**Tuning the volume per atom of K2TaNbO6 (R3m) by biaxial strain in the (0001) plane**

Here we look for the biaxial strain in the (0001) plane at which the volume per atom of K2TaNbO6 (R3m) equals 12.83 Å³, within 0.02 Å³, based on rev-vdW-DF2 calculations in VASP 6.6.1. Runs are available only at the following settings: -2.25, -1.5, -0.75 and 0 %.

A first run at -0.75 % yields 12.95 Å³. At this point the value is too high. We know that stretching a crystal usually gives it more volume. Following that, the next choice is -1.5 %, and the result is 12.82 Å³. That is within the tolerance of the target, so the search ends after two runs in total. An interpolation between the runs puts the point of exactly 12.83 Å³ at about -1.442 %.